Lattice parameter a of Ti2AlMoC2 (P6_3mc) as a function of pressure

The aim is to establish the pressure for which the lattice parameter a of Ti2AlMoC2 (P6_3mc) lies within 0.0020 Å of 3.0079 Å. To this end, runs at several settings were made with PET-OMAD-S in UPET 0.3.1. Only the settings 0, 2.5, 5 and 7.5 GPa are accessible to calculation.

The first run, at 0 GPa, gives 3.0225 Å. The value obtained so far is too high. Since pressure usually shortens the lattice parameters, the next run is made at 5 GPa, which gives 2.9944 Å.

Drawing a straight line through the two most recent results, one expects the target at roughly 2.6 GPa. At 2.5 GPa, the nearest setting to this, the value is 3.0081 Å. The deviation from the target is within the tolerance, and the search ends here.